## Locating the biaxial strain in the (001) plane at which HfVO4 (Cmmm) attains a target strain normal to the plane

Calculations with PBEsol (VASP) are used to find the biaxial strain in the (001) plane that brings the strain normal to the plane of HfVO4 (Cmmm) to -1.29 %, within 0.20 %. Calculations are available only at the following settings: -3, -1.5, +1.5 and +3 %.

The first setting, +3 %, yields -2.36 %.

The current value is too low. Since a crystal that is stretched in a plane usually gets thinner across it, the next run uses +1.5 % and gives -1.19 %.

The setting +1.5 % yields -1.19 %, which satisfies the target of -1.29 %. Two runs were needed.

By interpolation, the setting for a value of exactly -1.29 % is approximately +1.63 %.